Determination of the biaxial strain in the (0001) plane that yields a prescribed mean nearest-neighbour distance in WMoS4 (P-6m2)

The aim is a mean nearest-neighbour distance of 2.4126 Å for WMoS4 (P-6m2), with a tolerance of 0.0020 Å. The required biaxial strain in the (0001) plane is located by a series of PBE+D3(BJ) calculations in VASP. The settings considered here are restricted to -2.4, -1.2, 0, +1.2 and +2.4 %.

The first run, at 0 %, yields 2.4030 Å.

It is known that stretching a crystal usually moves its atoms apart. With the current value too low, the calculation was therefore repeated at +1.2 %, which yielded 2.4112 Å.

With this value, the target of 2.4126 Å is met within the tolerance, so the search was ended after two runs.